The task is to find which of 11 crystals of two elements has a Fermi velocity of 11.1 ×10⁵ m/s, within 0.3 ×10⁵ m/s. The Fermi velocity is computed with PBE in GPAW, one candidate at a time. Earlier calculations give the following values of mean nearest-neighbour distance for the candidates:

```
candidate  structure  mean nearest-neighbour distance (Å)
Ni3Pd          P-6m2                                2.503
Ta3W            Cmmm                                2.795
TiP        rock salt                                2.497
InAg3          P-6m2                                2.929
CuRh            R-3m                                2.645
TiW           P2_1/m                                2.725
AlAg       NiAs type                                2.812
Ta2Cu         P4/mmm                                2.606
RuSi2         I4/mmm                                2.511
PbBi       CsCl type                                3.459
MnPd       CsCl type                                2.691
```

Earlier results for crystals of two elements show that those with a larger mean nearest-neighbour distance mostly have a higher Fermi velocity. We use this to guide the choice of the next candidate.

The calculation for TiP, our first candidate, returns 5.0 ×10⁵ m/s. The result falls short, so we pick InAg3, with a larger mean nearest-neighbour distance of 2.929 Å. Its result is 11.2 ×10⁵ m/s. That result is within the tolerance, so this crystal is the one sought.